### Crystals of 5 elements: selection by shear modulus

The 8 crystals of 5 elements considered here are calculated one at a time with SevenNet-0 in SevenNet, until one gives a shear modulus of 36.25 GPa within 2.00 GPa. Values of the formation energy from earlier calculations are given for each candidate in the table below.

| candidate | formation energy (eV/atom) |
|---|---|
| BaSrTiNbO6 (Pmmm) | -2.9768 |
| LiAlSiGeO6 (C2) | -2.4654 |
| Sc2GaSbTe5Se (Pm) | -0.7776 |
| In4Ni3Cu2Ag2Pd5 (Cm) | -0.2011 |
| SrHf2Si6PbO18 (P312) | -2.9439 |
| ZrHfSiGeO8 (I-4m2) | -2.8672 |
| ZrHfTiNbSi4 (Pm) | -0.8093 |
| Sc2Al3InCd3O12 (Cm) | -2.3629 |

For crystals of 5 elements, earlier calculations indicate that the shear modulus is mostly lower where the formation energy is higher. The selection of candidates follows this trend.

The first candidate is In4Ni3Cu2Ag2Pd5, with a shear modulus of 24.68 GPa.

The value lies below the target, so Sc2GaSbTe5Se, whose formation energy of -0.7776 eV/atom is lower, is calculated next, giving 6.18 GPa.

The value for Sc2GaSbTe5Se departs from the target rather than approaching it, so the formation energy is only a partial guide. With the result below the target, Sc2Al3InCd3O12 follows, having a formation energy of -2.3629 eV/atom, which is lower. Its result is 36.94 GPa.

The result falls within the tolerance of the target, so this is the crystal being sought.